Among 11 crystals of 5 elements, a crystal with a transverse speed of sound within 0.090 km/s of 2.947 km/s is sought. Each candidate is calculated in turn with SevenNet-l3i5, using SevenNet. Each candidate's mean atomic mass is known beforehand and is given here.

```
candidate             mean atomic mass (u)
BaSr2HfTi2O9 (P-3m1)                  48.7
Cd2Ge2Bi2AsP (P1)                    111.7
BaSrLiReO6 (F-43m)                    51.4
LaScTiAlO6 (R3)                       35.5
BaTiSnPbO6 (Aem2)                     60.7
Mg4Zr2SiGeN8 (P1)                     30.8
Ba3Sr3GaBiO2 (P-4m2)                  98.6
NaLiTaNbO6 (R3)                       40.0
LiTaNbAgO6 (R3)                       48.5
SiGeSnPbO8 (P2)                       46.2
La2YScBe4O10 (P1)                     33.8
```

The choice is guided by earlier results for crystals of 5 elements, in which a higher mean atomic mass mostly coincides with a lower transverse speed of sound.

We start with BaSrLiReO6, which gives 2.577 km/s. Below the target, the search moves to a lower mean atomic mass and takes NaLiTaNbO6 (40.0 u). This gives 2.904 km/s. With a result inside the tolerance, this is the crystal sought, found after two runs.